Calculations with PBEsol in VASP are used to find the share of As replaced by P at which the mean nearest-neighbour distance of Zn2AsBr (P2) comes to 2.377 Å, within 0.003 Å. Runs are possible at 0, 33.3, 66.7 and 100 % and at no other settings.

A first run was made at 66.7 %, giving 2.364 Å. The result is too low. Since one run does not show which way to go, a second run was made at 0 %, giving 2.405 Å. A straight line through the last two runs reaches the target at about 46 %. The nearest available setting, 33.3 %, was run next and gave 2.377 Å. The value is accepted, since it falls within the tolerance of the target. The search ends after three runs.